**Finding the thickness of a film with (10-10) faces that gives Sr2MgH6 (P-3m1) a chosen minimum direct gap**

We want the minimum direct gap of Sr2MgH6 (P-3m1) at 1.734 eV, within 0.010 eV. Calculations with PBE in FLEUR tell us which thickness of a film with (10-10) faces achieves this. The structures come from an earlier relaxation with PBEsol. Runs are available at 4.7, 9.4, 14.1 and 18.7 Å and at no other setting, so the answer must be one of these.

We start with 18.7 Å and obtain 1.772 eV. Our first choice is the setting at one end of the range, and the result is too high. Only one side is left to search. We continue with 9.4 Å, which gives 1.664 eV.

We now know the target falls between 9.4 Å and 18.7 Å. At 14.1 Å we obtain 1.740 eV. This is within the tolerance, so the search stops here.

Here are all the runs from this section, in the order we carried them out.

```
thickness (Å),minimum direct gap (eV)
18.7,1.772
9.4,1.664
14.1,1.740
```